At which pressure does the band gap of ZnBeGe2N4 (I-4) come to 2.949 eV, within 0.007 eV? The following runs with r2SCAN in the unnamed code settle this. In this workflow the setting can take the values 0, 1.5, 3 and 4.5 GPa and nothing in between.

At 0 GPa, the first calculation gives 2.905 eV. The first run used the setting at one end of the available range, and its result was too low. That leaves only the settings on one side, so the workflow moves on to 1.5 GPa, which gives 2.950 eV. This meets the target within the tolerance, and the search is complete after two runs.